### Finding the pressure at which Sr3SbAs (Pm-3m) reaches a given density

Question: which pressure gives Sr3SbAs (Pm-3m) a density of 4.298 g/cm³, to within 0.010 g/cm³? Runs with VASP at the PBEsol+D3(BJ) level settle it. The possible settings are 0, 0.5, 1, 1.5 and 2 GPa, and no others.

A first calculation at 1.5 GPa yields 4.324 g/cm³.

With the value too high and given that pressure raises the density, the search continues at 0.5 GPa: 4.213 g/cm³.

The results at 0.5 GPa and 1.5 GPa enclose the target. At 1 GPa, between them, we get 4.269 g/cm³.

The target of 4.298 g/cm³ falls between the results for 1 GPa and 1.5 GPa, two adjacent settings, and neither result is within tolerance. So no setting fits. The closest is 1.5 GPa (4.324 g/cm³), and a straight line between the two meets the target at roughly 1.26 GPa.